At which thickness of a film with (110) faces does the net spin moment per atom of VFe (CsCl type) reach 0.015 μB, within 0.010 μB? Calculations with PBEsol in VASP answer this. Runs are possible only at 4, 8, 12 and 16.1 Å.

Start at 8 Å. The result is 0.063 μB. Too high, and one run gives no direction. A second run follows at 4 Å. It gives 0.015 μB. The result is close enough to 0.015 μB. The search ends after two runs.